**Searching among crystals that contain palladium for a crystal with a chosen density**

Among 14 crystals that contain palladium, one with a density of 9.040 g/cm³ within 0.200 g/cm³ is sought. The calculations use r2SCAN in GPAW 26.7.0, one candidate at a time. The table gives the known mean atomic mass of every candidate.

```
candidate      structure  mean atomic mass (u)
LiPd2As          Heusler                 73.68
AuPdSn6Bi2            P2                143.36
Au2PdSn            P-6m2                154.77
TiPdSiGe          Pmn2_1                 63.75
Pd3PtSiGe3          Imm2                 95.04
SrPd2P2           I4/mmm                 72.48
PdBiTe             P2_13                147.67
Sr2PdSe3            Immm                 86.43
LiMgCdPd           F-43m                 62.52
InCu2Pd2SnBi2       P3m1                123.93
PdSb           NiAs type                114.09
Ti3Pd3Si2Ge        P-62m                 65.74
KNaPdH4            I-4m2                 24.65
Au3PdSn4            P2/m                146.52
```

Among crystals that contain palladium, a higher mean atomic mass has mostly gone with a higher density in earlier results, and the choice here follows this.

1. The search begins with PdBiTe, which gives 9.684 g/cm³.
2. Too high. Next is AuPdSn6Bi2, whose mean atomic mass of 143.36 u is lower, with a result of 9.198 g/cm³.

That matches 9.040 g/cm³ closely enough, so the search stops after two runs.